What strain along [0001] under uniaxial stress puts the mean nearest-neighbour distance of SiGeSn2 (P3m1) at 2.5886 Å? Within 0.0005 Å is good enough. We try settings one by one with GFN1-xTB in tblite. We can't pick any setting we like. We can run at 0, +1, +2 and +3 %, and only there.

The first run is at 0 %, and it gives 2.5789 Å.

Our value is too low. Because stretching a crystal usually moves its atoms apart, the next step is +1 %. It gives 2.5826 Å.

The straight line through the last two results reaches the target near +2.6 %. So next is +3 %, the closest we have. That gives 2.5884 Å.

That is within the tolerance. We stop here.